Finding the biaxial strain in the (001) plane that gives HfTi4C2N3 (Imm2) the wanted volume per atom

The question is at which biaxial strain in the (001) plane the volume per atom of HfTi4C2N3 (Imm2) reaches 10.625 Å³, within 0.030 Å³. We answer it with PBE calculations in VASP. The set of possible runs is limited to -2, -1, 0, +1 and +2 %.

We start at 0 % and get 10.322 Å³.

The value so far is too low. We know that stretching a crystal usually gives it more volume, so the next setting should lie on the side that corrects this. That points to +2 %, which gives 10.632 Å³. Since this is within the tolerance of the target value, there is no need for another run.